Target: a maximum gap near the Fermi level of 1.296 eV, within 0.040 eV, among 12 point defects in crystals that contain silicon. Each candidate is calculated with PBEsol in GPAW, one after the other.

The following table lists the change in volume per atom for each candidate, taken from earlier calculations.

| candidate | crystal structure | defect | change in volume (%) |
|---|---|---|---|
| SiGe | P3m1 | As-doped, cell of 36 atoms | 0.10 |
| SiC | zinc blende | Bi-doped, cell of 32 atoms | 3.51 |
| SiGe2 | C2/m | 12.5% Al | 0.95 |
| SiGe5 | C222_1 | B-doped, cell of 24 atoms | -3.58 |
| Si2GeN4 | P2_1/m | S-doped, cell of 28 atoms | 4.62 |
| Si4Ge5Sn | Cm | As-doped, cell of 30 atoms | -0.09 |
| Mg2SiSnN4 | I-4 | 25% In, +3% biaxial strain in the (001) plane | 4.13 |
| Si4Ge | R-3m | 4.17% Ga | 0.53 |
| SiSnC2 | P3m1 | Sb-doped, cell of 36 atoms | -0.38 |
| Si5Ge3 | R3m | C-doped, cell of 48 atoms | -2.48 |
| Si5Ge | Pmma | B-doped, cell of 48 atoms | -1.85 |
| SiGe3 | P-4m2 | B-doped, cell of 32 atoms | -2.73 |

In point defects in crystals that contain silicon, the maximum gap near the Fermi level is mostly larger when the change in volume per atom is larger, as earlier results show. The search uses this trend to pick candidates.

For SiGe2 with 12.5% Al, the first candidate, the result is 0.260 eV. The result lies below the target. Next is S-doped Si2GeN4, whose change in volume per atom of 4.62 % is larger, and the calculation gives 2.825 eV. Since the value is above the target, a crystal with a smaller change in volume per atom is chosen next. This is Bi-doped SiC, at 3.51 %, and it gives 1.311 eV. This crystal meets the target of 1.296 eV, found after three runs.